## Finding the biaxial strain in the (001) plane at which Al4AsP3 (Amm2) reaches a given volume per atom

The task is to find the biaxial strain in the (001) plane that brings the volume per atom of Al4AsP3 (Amm2) to 21.31 Å³, within 0.04 Å³. Each run is a calculation with GFN1-xTB in tblite. Calculations are available only at the following settings: -1, 0, +1 and +2 %.

The search starts at +1 %, which gives 21.62 Å³.
The current value is too high. We recall that stretching a crystal usually gives it more volume. This points to -1 % as the next setting, and the calculation gives 21.22 Å³.
The results at -1 % and +1 % bracket the target. We choose 0 %, which lies between them. The value is 21.42 Å³.
No available setting meets the target. The results for -1 % and 0 % enclose 21.31 Å³, yet both fall outside the tolerance. Of these, -1 % comes nearest, with 21.22 Å³. Linear interpolation places the target at about -0.6 %.